The task is to identify which of 13 crystals of three elements has a density within 0.20 g/cm³ of 6.40 g/cm³, calculating the density with PET-OMAD-S+D3(BJ) in UPET for one candidate at a time. Already available is the mean atomic mass of every candidate, as shown below.

```json
[
  {"candidate": "Al5BN6", "structure": "P31m", "mean atomic mass (u)": 19.15},
  {"candidate": "Ga3InO6", "structure": "R3", "mean atomic mass (u)": 42.00},
  {"candidate": "ZrMo2O8", "structure": "P-3m1", "mean atomic mass (u)": 37.37},
  {"candidate": "InAlN2", "structure": "Cm", "mean atomic mass (u)": 42.45},
  {"candidate": "AlInO3", "structure": "R3c", "mean atomic mass (u)": 37.96},
  {"candidate": "HgCdSe2", "structure": "P3m1", "mean atomic mass (u)": 117.74},
  {"candidate": "TiSnO4", "structure": "Cmmm", "mean atomic mass (u)": 38.43},
  {"candidate": "WMo2Si6", "structure": "C222", "mean atomic mass (u)": 60.47},
  {"candidate": "Al3Se2S", "structure": "Cm", "mean atomic mass (u)": 45.16},
  {"candidate": "Si5SnC6", "structure": "Cm", "mean atomic mass (u)": 27.60},
  {"candidate": "WMoSe4", "structure": "P-3m1", "mean atomic mass (u)": 99.28},
  {"candidate": "LuVO4", "structure": "I4_1/amd", "mean atomic mass (u)": 48.32},
  {"candidate": "HfSi7C8", "structure": "Pm", "mean atomic mass (u)": 29.45}
]
```

Among crystals of three elements, a higher mean atomic mass has mostly gone with a higher density in earlier results, and the search uses this as a guide.

We start with ZrMo2O8: 3.94 g/cm³. Too low. Next is WMo2Si6, whose mean atomic mass is higher at 60.47 u. Result: 7.83 g/cm³. A linear estimate from the last two results points to a mean atomic mass near 51.98 u. The closest remaining candidate is LuVO4, at 48.32 u, with 6.38 g/cm³. This value matches the target of 6.40 g/cm³ within the tolerance, so the search ends with this crystal.